We now use Quantum ESPRESSO 7.5 and PBEsol to find out at what biaxial strain in the (001) plane the bulk modulus of Zn2SeS (P-4m2) comes to 76.35 GPa, allowing a tolerance of 0.50 GPa. Runs are possible at -3, -2, -1 and 0 %, and at no other settings in between or beyond these.

Starting at −3 %, we obtain 80.75 GPa. Our first run sat at one end of the range of settings, and the value it gave was too high. The only way forward is towards the other end, so we try −2 % next and obtain 77.68 GPa. We are getting closer, but not yet there. Going further, to 0 %, gives 72.36 GPa. The results at −2 % and 0 % lie on either side of the target, so we choose −1 %, between them, and get 75.00 GPa. The search stops here without a setting that works. For −2 % and −1 %, which sit side by side among the available settings, the results lie either side of 76.35 GPa but both fall outside the tolerance. The better of the two is −2 %, at 77.68 GPa. A straight line between them crosses the target at about −1.5 %.